Worked example: the biaxial strain in the (10-10) plane at which Ti2GeC (P6_3/mmc) reaches a given density

We wish to know the biaxial strain in the (10-10) plane at which the density of Ti2GeC (P6_3/mmc) comes to 5.67 g/cm³, give or take 0.01 g/cm³. Calculations with HSE06, carried out in the unnamed code, will settle the question. Runs are available at 0, +0.5, +1 and +1.5 % only, so the answer must be sought among these settings.

A first calculation at 0 % yields 5.71 g/cm³. Our value is too high at this stage. Since stretching a crystal usually lowers its density, the next setting to try is +1 %, and it gives 5.63 g/cm³.

A straight line through the last two runs reaches the target at about +0.50 %. The nearest available setting is +0.5 %, which gives 5.67 g/cm³. That result is close enough to the target of 5.67 g/cm³, and the search ends after three runs.